### Target effective electron mass in crystals of space group C2/c that contain tellurium: candidate search

8 crystals of space group C2/c that contain tellurium are candidates. Goal: effective electron mass 0.333 mₑ within 0.007 mₑ. The effective electron mass of each is computed in turn with PBEsol in VASP.

Previously calculated minimum direct gaps of the candidates are as follows.

<table>
<tr><th>candidate</th><th>minimum direct gap (eV)</th></tr>
<tr><td>Pb2TeS5</td><td>0.82</td></tr>
<tr><td>CsGaTe2</td><td>1.42</td></tr>
<tr><td>Sn2TeO5</td><td>1.41</td></tr>
<tr><td>MgTeH2O5</td><td>2.43</td></tr>
<tr><td>Pb2TeO5</td><td>2.26</td></tr>
<tr><td>Ba2TeO5</td><td>2.45</td></tr>
<tr><td>Sr2TeO5</td><td>2.61</td></tr>
<tr><td>Ca2TeO5</td><td>2.71</td></tr>
</table>

Guide for the choice: in earlier results on crystals of space group C2/c that contain tellurium, those with a larger minimum direct gap mostly had a larger effective electron mass. First candidate: Ca2TeO5. Its effective electron mass is 0.462 mₑ. Too high. Next is CsGaTe2, with the smaller minimum direct gap of 1.42 eV, giving 0.337 mₑ. This crystal satisfies the search for 0.333 mₑ. Total: two runs.